Among 9 crystals of space group I4/mcm that contain oxygen, which has a minimum direct gap of 3.821 eV? We accept a deviation of 0.100 eV. The minimum direct gap comes from HSEsol calculations in VASP, one candidate at a time. Before these calculations, each structure was relaxed with PBE.

The mean atomic mass is already known for each candidate.

```
candidate  mean atomic mass (u)
SrSnO3                       51
Ba3TiO5                      60
KBa4Sb3O                    108
LaAlO3                       43
RbBa4Sb3O                   113
Ba3HfO5                      74
LaScO3                       46
LaLuO3                       72
Ba4NaSb3O                   106
```

A guide for crystals of space group I4/mcm that contain oxygen: when the mean atomic mass is higher, the minimum direct gap is mostly smaller. Earlier results show this.

1. Starting with RbBa4Sb3O, we obtain 1.664 eV.
2. The value is too low. Next comes LaLuO3, whose mean atomic mass is lower, at 72 u. It gives 4.380 eV.
3. Assuming a straight line through the last two results, the target lies at a mean atomic mass of about 80 u. We pick Ba3HfO5, whose mean atomic mass of 74 u is closest, and get 3.835 eV.

Ba3HfO5 gives 3.835 eV, close enough to 3.821 eV. The search ends after three runs.